### Finding a crystal with the right band gap among crystals of space group P-42_1m that contain oxygen

The task is to find, among 8 crystals of space group P-42_1m that contain oxygen, a crystal with a band gap of 0.88 eV, to within 0.09 eV, calculating one candidate at a time with LDA in GPAW 26.7.0. The geometries used here come from an earlier relaxation with PBEsol. For every candidate the mean atomic mass is already known, and here it is:

```
candidate  mean atomic mass (u)
TaMoO4                     56.8
TaVO4                      49.3
TaWO4                      71.5
MgTaNbO6                   43.8
GeSnO4                     42.6
TaNbO4                     56.3
WO3                        58.0
HfTiO4                     48.4
```

For crystals of space group P-42_1m that contain oxygen, earlier results show that the mean atomic mass and the band gap mostly move in opposite directions, with a higher mean atomic mass going along with a smaller band gap, and that guides the search.

The first candidate is TaVO4, with a band gap of 0.00 eV.

Since that is too low, GeSnO4, with a lower mean atomic mass of 42.6 u, is next. Result: 0.92 eV.

This is the one we wanted, and the search ends after two runs.